On locating a prescribed maximum zone-centre phonon frequency without LO shift among crystals that contain palladium

A maximum zone-centre phonon frequency without LO shift of 410.6 cm⁻¹, within 10.0 cm⁻¹, is to be found among 12 crystals that contain palladium. Calculations with PBEsol in the unnamed code are carried out for one candidate at a time. The table below lists the known mean atomic mass of each candidate.

\begin{tabular}{lr}
\hline
candidate & mean atomic mass (u) \\
\hline
Pd4SiGe (P4/mmm) & 87.7 \\
In2Ni3Pd (P-6m2) & 85.4 \\
ZnNiPd2 (P4/mmm) & 84.2 \\
GaAuPdSn (P3m1) & 123.0 \\
NiPdSiGe (P2\_1/m) & 66.5 \\
AuPd2Sn (Heusler) & 132.1 \\
Ni2Pd2SiGe (P4mm) & 71.8 \\
PdTe2 (CdI2 type) & 120.5 \\
Y3Zn2Pd (P4/mmm) & 84.0 \\
LaAl3Pd2 (P6/mmm) & 72.1 \\
InAuPd2 (P4/mmm) & 131.2 \\
HfPdRuSi2 (I-4m2) & 88.4 \\
\hline
\end{tabular}

The choice is guided by a trend seen in earlier results for crystals that contain palladium: among them, a higher mean atomic mass mostly goes with a lower maximum zone-centre phonon frequency without LO shift.

As the first candidate, PdTe2 is taken. Its maximum zone-centre phonon frequency without LO shift comes out as 184.6 cm⁻¹. Since the value falls short of the target, a candidate with a lower mean atomic mass is chosen, namely LaAl3Pd2 (72.1 u). The calculation yields 405.8 cm⁻¹. This crystal is therefore the one that was sought, and the search ends.